This memo tracks a search over 10 crystals that contain oxygen. Target volume per atom: 19.6 Å³, within 0.3 Å³. Runs use r2SCAN+D3(BJ)-ATM in the unnamed code, one crystal at a time.

Known mean atomic mass for all candidates:

| candidate | structure | mean atomic mass (u) |
|---|---|---|
| YAlO3 | cubic perovskite | 33 |
| ZnGeO3 | R-3 | 37 |
| MgSnO2 | P4_2mc | 44 |
| CaTiO3 | P4mm | 27 |
| MgZnO2 | R-3m | 30 |
| Y3AlO6 | R3 | 39 |
| CsKNb2O6 | R3m | 45 |
| NaYO2 | R-3m | 36 |
| NbAlO4 | P-1 | 31 |
| Ag8SO3 | F-43m | 79 |

The choice follows a trend seen in earlier results. For crystals that contain oxygen, those with a higher mean atomic mass mostly have a larger volume per atom.

Start: YAlO3, with a volume per atom of 9.9 Å³. The value falls short. A crystal with a higher mean atomic mass should help. Ag8SO3, at 79 u, gives 19.6 Å³. This crystal fits the target 19.6 Å³. The search ends here, after two runs.